Among 9 crystals of space group Pmmn, one is to be found whose maximum zone-centre phonon frequency without LO shift equals 489.38 cm⁻¹ within a tolerance of 10.00 cm⁻¹. The candidates are calculated one after another, with SevenNet-0 in SevenNet. Earlier calculations give the mean nearest-neighbour distance of the candidates, which is tabulated below.

| candidate | mean nearest-neighbour distance (Å) |
|---|---|
| NiPd | 2.524 |
| ZnSnO2 | 2.133 |
| AlSb | 2.869 |
| ScInN2 | 2.271 |
| NiAg2Sn | 2.752 |
| HfTiN2 | 2.166 |
| NiCu2Sn | 2.605 |
| PtRu5 | 2.617 |
| NiPd2Sn | 2.769 |

Earlier results for crystals of space group Pmmn show that those with a larger mean nearest-neighbour distance mostly have a lower maximum zone-centre phonon frequency without LO shift. This is used to guide the choice of the next candidate.

1. A first calculation is made for NiPd2Sn, giving 194.00 cm⁻¹.
2. As the result is too low, ScInN2 is taken next, its mean nearest-neighbour distance of 2.271 Å being smaller. The calculation gives 492.06 cm⁻¹.

This result is within the tolerance of the target, so the search among the crystals is complete.